At what biaxial strain in the (11-20) plane does the volume per atom of MgGaAu (P-62m) reach 17.229 Å³, within 0.040 Å³? We answer this with PBEsol calculations in VASP. Calculations can only be run at the following settings: -2, -1, 0, +1 and +2 %.

Starting at 0 %, we obtain 17.408 Å³. So far the result is too high, and stretching a crystal usually gives it more volume. That points to -2 %, which gives 17.030 Å³. From the last two runs, a linear estimate gives roughly -0.9 %. The run at -1 %, the closest available, yields 17.212 Å³. That is within the tolerance of the target, so the search stops here.